The search looks for the biaxial strain in the (110) plane that brings the minimum direct gap of InP (zinc blende) to 0.286 eV within 0.008 eV, using LDA (VWN) calculations in FLEUR MaX-R8.1. Structure relaxation was done separately, with PBEsol. Only the settings -2, -1, 0 and +1 % are available for runs.

The search starts at 0 % with a result of 0.424 eV. The result lies above the target, and a single run gives no direction. The run at −1 % gives 0.444 eV. The direction was wrong. A run at +1 %, on the other side, gives 0.281 eV. The result lies within the tolerance of the target, and the search stops after three runs.

Each run from this workflow appears below, in the sequence in which it was made.

```
strain (%),minimum direct gap (eV)
0,0.424
-1,0.444
1,0.281
```